**Finding the pressure that gives ZnSiN2 (P3m1) a chosen volume per atom**

Goal: a volume per atom of 10.059 Å³ for ZnSiN2 (P3m1), within 0.010 Å³, by choosing the pressure. Method: LDA, run in CP2K. Runs are available only at 0, 1.5, 3 and 4.5 GPa.

We begin at 0 GPa. The result is 10.210 Å³.

So far the value is too high. We know that pressure lowers the volume per atom. The search therefore moves to 3 GPa. The result is 10.059 Å³. This falls within the tolerance. No further runs are needed.